Among 10 crystals of space group P-6m2, we seek one whose minimum direct gap is 4.31 eV, to within 0.07 eV. Each candidate is calculated in turn with AM05, using Quantum ESPRESSO 7.5. The mean atomic mass of each candidate is already known and is listed below.

| candidate | mean atomic mass (u) |
|---|---|
| BaLiP | 58.4 |
| BaLiAs | 73.1 |
| KZnP | 45.2 |
| KZnAs | 59.8 |
| KZnSb | 75.4 |
| AlGaIn2O6 | 42.2 |
| BaLiSb | 88.7 |
| KSrCO3F | 29.4 |
| AlGaIn2S6 | 51.9 |
| BaLiBi | 117.8 |

For crystals of space group P-6m2, earlier results indicate that the minimum direct gap is mostly smaller where the mean atomic mass is higher. The choice of candidate is guided accordingly. For BaLiSb, the first candidate, the minimum direct gap is found to be 0.63 eV. As the result is too low, we proceed to KSrCO3F, whose mean atomic mass of 29.4 u is lower. The calculation gives 4.27 eV. The value is within the tolerance of the target, and this crystal is the one sought.